Which of these 15 crystals that contain lithium has a formation energy of -0.24 eV/atom, within 0.05 eV/atom? I calculated the formation energy one candidate at a time with MACE-MPA-0 in MACE. We already have the mean nearest-neighbour distance for all candidates from earlier calculations:

```
candidate    structure  mean nearest-neighbour distance (Å)
Li2PbO3         Cmc2_1                               1.9987
Li2InCu          F-43m                               2.7486
LiMn2InTe4       I-42m                               2.7645
Li2AgBi           Cmcm                               2.8492
LiInS2            P3m1                               2.4327
LiGaSiO4          C2/m                               1.7485
Na3Li5O4         P-43m                               2.1614
Li8Se3O          Pm-3m                               2.3445
BaLi2S2          P-3m1                               2.5796
Li3TaTe2Se2      F-43m                               2.5696
LiAgSO4           P6_3                               1.7183
KLiTe2H2            Pm                               2.0420
Li4GaIn2Sb        R-3m                               2.8622
LiGaS2             R3m                               2.4257
LiZrNbCu          Pmm2                               2.6767
```

Guide for the choice: in earlier results for crystals that contain lithium, those with a larger mean nearest-neighbour distance mostly also have a higher formation energy.

I started with LiAgSO4, which gives a formation energy of -1.49 eV/atom. That's too low, so next is a crystal with a larger mean nearest-neighbour distance: LiGaS2, at 2.4257 Å. It gives -0.86 eV/atom. The result is below the target, so the next candidate should have a larger mean nearest-neighbour distance. Li2InCu has 2.7486 Å and comes out at -0.22 eV/atom. This result fits, so this crystal is the answer and the search ends.